### Which of the crystals that contain bismuth has the shear modulus we want

You wanted to know which of the 11 crystals that contain bismuth has a shear modulus of 10.02 GPa, within 0.60 GPa. Since the shear modulus has to be calculated for one candidate at a time, I ran them one after another with PET-OMAD-S in UPET 0.3.1. The table below lists the mean nearest-neighbour distance of each candidate, taken from earlier calculations.

```
candidate      structure  mean nearest-neighbour distance (Å)
GaAuBi2           P4/mmm                                3.157
GaInBi2             P3m1                                2.790
YNiBi       half-Heusler                                2.767
AlTl5Bi6          I4/mmm                                3.377
La2Bi             I4/mmm                                3.330
Ga4CdBi4S            R3m                                2.632
Ag2Bi               R-3m                                2.891
CaMg2Bi2           P-3m1                                2.985
Cu4Bi3SbS8            Pm                                2.342
Zn2SiSnBi4           I-4                                2.718
TlBiTeSe             R3m                                3.054
```

The choice was guided by earlier results for crystals that contain bismuth, where those with a larger mean nearest-neighbour distance mostly have a lower shear modulus.

To begin with I took CaMg2Bi2, which gave 23.87 GPa. Being too high, the result pointed to a crystal with a larger mean nearest-neighbour distance. That was La2Bi, at 3.330 Å, with a result of 9.98 GPa. This time the result was 9.98 GPa for La2Bi, close enough to 10.02 GPa, and two runs had been enough.